Matching a wanted Debye temperature among crystals that contain titanium

I had 12 crystals that contain titanium and wanted one with a Debye temperature of 282.8 K, give or take 20.0 K. Using MACE-MPA-0 in MACE, I calculated the Debye temperature for one candidate after another.

The mean atomic mass is already known for all candidates, as listed here:

```
candidate,structure,mean atomic mass (u)
Hf4TiSi2SnO16,P-4m2,50
TiTaNb5N7,Cm,57
TiNb2Re,P2/m,105
TiWN,P3m1,82
HfTi2Si3O12,P1,31
Ti3TaO8,Pmmm,38
SrTi2SnO6,Amm2,40
Ba2HfTiO6,Fm-3m,60
TiOsTe,half-Heusler,122
TiAlO3,R3c,25
Ti3Nb2C2N3,R3m,40
TiTaNb2Ru4,Amm2,102
```

Earlier results for crystals that contain titanium show that those with a higher mean atomic mass mostly have a lower Debye temperature, and I used this to guide my choice. I started with TiTaNb5N7, which gives 458.6 K. That is too high, so next comes a crystal with a higher mean atomic mass: TiTaNb2Ru4, with 102 u. It gives 356.7 K. Since the value is too high, I chose TiOsTe, with a mean atomic mass of 122 u, which is higher. The result is 278.4 K. So this is the crystal the search was meant to find.